Adjustment of strain along the line at right angles to a shortest lattice vector under uniaxial stress to set the minimum direct gap of ZrS2 (single layer)

The minimum direct gap of ZrS2 (single layer) was to be brought to 1.176 eV, within 0.020 eV, by choice of the strain along the line at right angles to a shortest lattice vector under uniaxial stress. The runs used LDA in SIESTA 5.4.2. Only the settings 0, +1.2, +2.4 and +4.8 % were available for the runs.

The run at 0 % came first and gave 1.531 eV. After the first run at an extreme setting gave a value that was too high, the search was limited to settings on one side. The result for +2.4 % was 1.355 eV.

A linear estimate from the last two runs put the target at about +4.8 %. The run was made at +4.8 %, the nearest available, and gave 1.187 eV. With this the target was reached within the tolerance. The search took three runs in total.